Which of 14 crystals of 5 elements had an electronic permittivity of 2.7, within 0.2? To find out, we calculated the electronic permittivity of one candidate at a time, using PBEsol in the unnamed plane-wave code.

Before starting, we collected the band gap of every candidate from earlier calculations, as shown in the following table.

| candidate | structure | band gap (eV) |
|---|---|---|
| Cs2AsPH4O8 | Pm | 4.348 |
| Mg3Zn2CdSe3S3 | P31m | 1.736 |
| TiSiGeSnO8 | P1 | 3.284 |
| NaCdAgSiS4 | I-4 | 1.442 |
| Li2YSbTe3Se | Pm | 0.893 |
| Cs3Rb3I2BrCl3 | Cmm2 | 3.831 |
| CaMgGaAgSe4 | I-4 | 1.345 |
| Na2H6SeSO10 | P1 | 4.037 |
| Sr2Cu2SeSF2 | P4mm | 1.462 |
| ZrHfSi3GeN8 | Pm | 2.189 |
| Mg3Si2GeP3N3 | P31m | 1.571 |
| CsKAgSbCl6 | F-43m | 1.101 |
| Cs4Ca4SbAs2P | I4mm | 1.622 |
| AlAgSiTeSe3 | P1 | 1.754 |

Among crystals of 5 elements, a larger band gap had mostly gone together with a lower electronic permittivity in earlier results. This pattern helped us decide which candidate to try.

Our first calculation was for AlAgSiTeSe3, which gave 8.3.

Too high. We moved to a crystal with a larger band gap and chose Cs2AsPH4O8, at 4.348 eV. Its result was 2.5.

Since this matched the target of 2.7 closely enough, we had found the crystal we wanted.